Which of 14 crystals that contain magnesium has a band gap of 1.25 eV, within 0.20 eV? We calculate the band gap for one candidate at a time, with WC in Quantum ESPRESSO. All structures are first relaxed with PBEsol. Only then do we compute the values.

For all candidates the mean atomic mass is known in advance. Here it is:

```
candidate    structure  mean atomic mass (u)
Mg2Co           P6_222                 35.85
MgCd3Se2S2          Cm                 72.95
Mg2Cd3TeS4       I-4m2                 64.17
Mg2CrMoO8         Amm2                 27.05
Mg4SbI2N         I-4m2                 60.85
LaYMgO4           I4mm                 45.16
MgGeO3             R-3                 28.99
Ca2MgHgI2N2       Cmm2                 73.36
Mg2P2O7           C2/m                 20.23
Mg3Hg2SeS4         R3m                 68.13
MgHg2Te2S         P3m1                118.79
MgZnTe2O8           P2                 39.41
MgZnGa4O8        F-43m                 35.47
MgWO4             P2/c                 45.36
```

Among crystals that contain magnesium, a higher mean atomic mass mostly goes with a smaller band gap, as earlier results show. This guides our next pick. Candidate one is MgZnGa4O8. The calculation gives 2.77 eV. Too high. Mg2Cd3TeS4 has a higher mean atomic mass, 64.17 u. Its result is 0.82 eV. A straight line through the last two results puts the target at a mean atomic mass of about 57.84 u. Mg4SbI2N comes nearest among those left, with 60.85 u. It gives 0.00 eV. The rule of thumb fails for Mg4SbI2N. Its value moves the wrong way. The mean atomic mass explains only part of the trend. The search continues. We need a higher value, so we move to a lower mean atomic mass. MgZnTe2O8 has 39.41 u and gives 1.27 eV. This is the crystal we are looking for, so the search ends.